### A screen of crystals of space group Cmmm for a given transverse speed of sound

The aim is to find, among 11 crystals of space group Cmmm, one with a transverse speed of sound of 3.7 km/s (tolerance 0.1 km/s). Candidates are calculated one by one using PET-OMat-S in UPET 0.3.1. Values of mean nearest-neighbour distance from earlier calculations are listed for every candidate below.

```
candidate    mean nearest-neighbour distance (Å)
Ge4SeS3                                   2.7296
TiW2MoSi8                                 2.6237
Zr2ZnInNi                                 2.6428
YOs2ReSi2                                 2.5797
Al6NiRh2Ru3                               2.5684
TiNbRu2O8                                 1.9908
AlMo2B2                                   2.1328
Al3Ni2Ru                                  2.5056
Fe2CoPd                                   2.4687
TiNbMo2                                   2.7154
ThFeB4                                    1.9814
```

For crystals of space group Cmmm, earlier results link a larger mean nearest-neighbour distance to a lower transverse speed of sound in most cases, so candidates were chosen with this in mind. Starting with Ge4SeS3, the calculated transverse speed of sound is 2.7 km/s. To bring the value up, a candidate with a smaller mean nearest-neighbour distance is needed. Fe2CoPd, whose mean nearest-neighbour distance is 2.4687 Å, gives 2.4 km/s. Fe2CoPd did not follow the expected tendency and moved away from the target, so mean nearest-neighbour distance is only a partial guide. Further candidates follow. With the result too low, the next choice is TiNbRu2O8, which has a smaller mean nearest-neighbour distance (1.9908 Å). The calculation gives 3.8 km/s. This crystal is therefore the one sought, and the search ends here.